Which of the crystals that contain aluminium has the wanted volume per atom

Question: which of 10 crystals that contain aluminium has a volume per atom of 15.4 Å³, within 0.5 Å³? The volume per atom is calculated with PBE in the unnamed code, one candidate at a time. Known mean atomic mass for each candidate:

```
candidate,mean atomic mass (u)
Mn2AlCu3 (P6/mmm),55
ZrAl2N3 (P6_3/mmc),31
SrAlO (P4/nmm),44
Al2Au (Fm-3m),84
Al3H2 (I4/mmm),17
Al3BSb2 (Imm2),56
ScAl3N4 (P1),23
Sr2AlBO6 (Fm-3m),31
Al3O2 (R-3m),23
Al5Cu (P-6m2),33
```

The choice follows a trend seen in earlier results for crystals that contain aluminium. There, a higher mean atomic mass mostly means a larger volume per atom.

The first candidate is ScAl3N4. Its volume per atom is 11.6 Å³. Too low. Next is a crystal with a higher mean atomic mass, Al5Cu at 33 u. Result: 15.7 Å³. That matches 15.4 Å³. Search done after two runs.